Searching films with (10-10) faces for a chosen electron affinity

Here is our question. Which of 14 films with (10-10) faces has an electron affinity of 3.282 eV, within 0.100 eV? We calculate the electron affinity for one candidate at a time, using PBE0@PBE in GPAW. Before these calculations, the structures were relaxed. The method used for that step was PBE.

The next table shows one known value per candidate. It is the band gap, taken from earlier calculations.

| candidate | crystal structure | film | band gap (eV) |
|---|---|---|---|
| Ca2PbF6(10-10) | P-3m1 | 3.5 Å | 6.26 |
| Cd3Te2S(10-10) | – | 12 Å, S at the surface | 2.31 |
| Al5GaN6(10-10) | P31m | 9.4 Å | 4.74 |
| BN(10-10) | wurtzite | 13.3 Å | 6.04 |
| GaP(10-10) | wurtzite | 13.5 Å | 2.75 |
| MgZnSe2(10-10) | P6_3mc | 3.6 Å | 4.21 |
| SiC(10-10) | P6_3mc | 10.7 Å, H-capped | 4.22 |
| GaN(10-10) | wurtzite | 5.6 Å | 3.62 |
| MgCd2O3(10-10) | P-3m1 | 5.6 Å | 2.55 |
| Cd3Te2Se(10-10) | – | 12 Å, Se at the surface | 2.40 |
| C(10-10) | P6_3/mmc | 8.7 Å, H-capped | 3.54 |
| ZnTe(10-10) | wurtzite | 15.1 Å | 2.98 |
| SiGe(10-10) | wurtzite | 3.4 Å, H-capped | 2.97 |
| Al4InN5(10-10) | – | 14 Å, In at the surface | 2.43 |

Earlier work on films with (10-10) faces gives us a hint. If the band gap is larger, the electron affinity is mostly smaller. We follow this hint when choosing.

The first candidate is Al5GaN6(10-10). Its electron affinity comes out as 2.403 eV. The result is below what we want. We turn to GaN(10-10), which has a smaller band gap of 3.62 eV. Its calculation gives 3.330 eV. This is the crystal we were looking for. The search stops here.